## Finding the biaxial strain in the (100) plane that gives TiMoN2 (Pmm2) a chosen mean nearest-neighbour distance

I want to find the biaxial strain in the (100) plane at which TiMoN2 (Pmm2) has a mean nearest-neighbour distance of 2.149 Å, within 0.001 Å. For this I use PBEsol in VASP. I can only run the calculation at -1, 0, +1 and +2 %, so I will restrict the search to these settings.

The first run, at 0 %, gives 2.130 Å. The value so far is too low. Since stretching a crystal usually moves its atoms apart, I move to +1 %, which gives 2.140 Å. The linear estimate from the last two runs is about +1.9 %. The nearest setting I can use is +2 %, and there I obtain 2.149 Å. This is close enough to the target of 2.149 Å, and the search ends after three runs.

I collect every run from the steps above in the following table, in the order in which they were made.

| strain (%) | mean nearest-neighbour distance (Å) |
|---|---|
| 0 | 2.130 |
| 1 | 2.140 |
| 2 | 2.149 |